# Tuning the volume per atom of Nb (bcc) by share of Nb replaced by Ta

For Nb (bcc), we look for the share of Nb replaced by Ta that gives a volume per atom of 18.19 Å³ within 0.01 Å³, using PBE calculations in VASP 6.6.1. The setup permits runs at 0, 25, 50, 75 and 100 %. No intermediate or further settings enter the calculation.

Starting at 25 %, we find 18.14 Å³. This is too low, and one run does not show which way to go, so we make a second run at 50 %. It gives 18.19 Å³. The result meets the target of 18.19 Å³ within the tolerance, so the search stops here.